Tuning the density of In2SiGeO7 (Cm) by biaxial strain in the (100) plane

At which biaxial strain in the (100) plane does the density of In2SiGeO7 (Cm) come to 5.102 g/cm³, within 0.008 g/cm³? Calculations with PBE in the unnamed plane-wave code answer this. Runs are available only at the following settings: -1.5, -0.75, 0, +0.75 and +1.5 %.

A first run at 0 % yields 5.174 g/cm³. At this point the value is too high. We know that stretching a crystal usually lowers its density. Following that, the next choice is +0.75 %, and the result is 5.136 g/cm³. Drawing a straight line through the last two results puts the target near +1.42 %. The closest setting on offer is +1.5 %, and it gives 5.103 g/cm³. This result is close enough to the target of 5.102 g/cm³, and the search stops after three runs.